This search looks for the pressure that brings the shortest interatomic distance of Mn3GeN (Pm-3m) to 1.847 Å, within 0.001 Å, using PBEsol in the unnamed plane-wave code. Calculations are available at -2, -1, 0, 0.3, 0.7, 1.5, 3, 5, 7.5 and 10 GPa and at no other settings.

A first calculation at 0 GPa yields 1.858 Å. Next run: 0.7 GPa, chosen because the value is too high and pressure usually brings the atoms closer together. It gives 1.856 Å. By a straight line through the last two points, the target lies at about 3.85 GPa. The run at 3 GPa, the closest setting available, gives 1.851 Å. Following a straight line through the last two runs, about 4.84 GPa should hit the target. At 5 GPa, the nearest setting available, the result is 1.847 Å. The search ends with this run, as the result lies within the tolerance.